### Tuning the transverse speed of sound of MgSe (zinc blende) by share of Se replaced by S

The aim here is a transverse speed of sound of 3.21 km/s for MgSe (zinc blende), accurate to 0.04 km/s, and the setting to vary is the share of Se replaced by S. All runs use HSE06 in VASP. The calculations are limited to a fixed set of settings, namely 0, 25, 50 and 100 %, and no values in between are available.

A first run at 50 % yields 2.66 km/s. The result lies below the target, and one run alone does not tell us the direction. At 25 % we get 2.48 km/s. The step led away from the target, so we switch to 100 % on the other side, which gives 3.21 km/s. This is within the tolerance, and the search is complete after three runs.